Which biaxial strain in its plane gives CdO (single layer) a film height of 0.74 Å, within 0.04 Å? Each run is a PBE calculation in VASP. The available settings are -2.4, -1.2, 0, +1.2 and +2.4 %, and no runs can be made at other values.

First run at 0 %: 0.23 Å. Below target. To find the direction, a second run at +1.2 %: 0.01 Å. The last two points put the target near -2.8 % on a straight line. Run at -2.4 %, the nearest available, gives 0.77 Å. That lies close enough to the target of 0.74 Å, and the search stops here after three runs.